Our aim is a density of 10.9 g/cm³ for Pt2Ge (P-62m), within 0.2 g/cm³, by choosing the share of Pt replaced by Pd. We find the right setting through r2SCAN calculations done with VASP. Only the following settings can be computed: 0, 33.3, 66.7, 83.3 and 100 %.

A first run at 83.3 % gives a value of 11.5 g/cm³. That lies above the target. To see which direction helps, we add a run at 33.3 %, and obtain 14.5 g/cm³.

Fitting a straight line to the last two points, we expect the target at roughly 93 %. The closest available choice, 100 %, yields 10.5 g/cm³. The search ends without a matching setting. The settings 83.3 % and 100 % are neighbours, and the target of 10.9 g/cm³ lies between their results, but neither result falls within the tolerance. The closer of the two is 100 %, with 10.5 g/cm³. A straight line between the two results would reach the target at about 93 %.